### Which of the crystals that contain selenium has the wanted longitudinal speed of sound

We look for a longitudinal speed of sound of 3.503 km/s, within 0.050 km/s, among 12 crystals that contain selenium. Each candidate gets its own PET-OMat-S+D3(BJ) calculation in UPET. The table lists the mean nearest-neighbour distance of each candidate from earlier calculations.

```
candidate           mean nearest-neighbour distance (Å)
Mg3TeSeS (P3m1)                                    2.55
MgCd2Te2Se (P3m1)                                  2.70
Na2CdSe2 (Ibam)                                    2.75
BaSe (rock salt)                                   3.30
Cd4TeSe2S (Pm)                                     2.62
In4Cu4Te3SeS4 (P1)                                 2.40
CdSe (zinc blende)                                 2.65
Zn5Te3Se2 (I-4m2)                                  2.54
Mg4Te2SeS (Pm)                                     2.56
Hg3Te2Se (P3m1)                                    2.76
Zn3HgSe4 (P3m1)                                    2.48
Al4SeC2S (I-4)                                     2.07
```

For crystals that contain selenium, mean nearest-neighbour distance and longitudinal speed of sound mostly move in opposite directions in earlier results. A larger mean nearest-neighbour distance thus points to a lower longitudinal speed of sound. This rule is limited to crystals that contain selenium.

We start with In4Cu4Te3SeS4, which gives 3.931 km/s. Too high. Next comes Zn5Te3Se2, whose mean nearest-neighbour distance is larger at 2.54 Å. Its result is 3.890 km/s. Above target. We move to a larger mean nearest-neighbour distance and calculate Cd4TeSe2S, at 2.62 Å. This gives 3.514 km/s. The result matches the target within the tolerance. The search ends with this crystal after three runs.